Goal: among 11 crystals of space group Pm-3m that contain tellurium, one with a bulk modulus of 37.7 GPa, within 0.9 GPa. Candidates run one by one with PBEsol in VASP 6.6.1.

Each candidate already has a calculated formation energy, listed below.

| candidate | formation energy (eV/atom) |
|---|---|
| Sr3SnTe4 | -1.34 |
| CdPb3Te4 | -0.32 |
| SrSn3Te4 | -0.62 |
| Li3TlTe3 | -0.49 |
| Pb4TeSe3 | -0.47 |
| Ge4Te3Se | -0.10 |
| Sr3PbTe4 | -1.38 |
| Cu3SbTe4 | 0.23 |
| Pb4TeS3 | -0.43 |
| Ba4Te3S | -1.82 |
| Hg3PbTe4 | -0.10 |

Earlier results for crystals of space group Pm-3m that contain tellurium show that those with a higher formation energy mostly have a higher bulk modulus. This guides the choice.

Ge4Te3Se first: 58.1 GPa.

To bring the result down, Sr3SnTe4 was tried, having a lower formation energy of -1.34 eV/atom. It gives 37.3 GPa.

That meets the target. The search ends with this crystal after two runs.